I want to know at which biaxial strain in the (001) plane the elastic constant C44 of HfSiC2 (P-4m2) reaches 31.36 GPa, within 0.90 GPa. I answer this with PBEsol calculations in Quantum ESPRESSO 7.5. The available runs cover -0.75, 0, +0.75 and +1.5 % and nothing in between.

My first calculation is at 0 %. It gives 19.61 GPa. Since the result is too low and one point gives no direction, I add a run at +1.5 %. It gives 30.81 GPa. That is within the tolerance, so I ended the search here after two runs.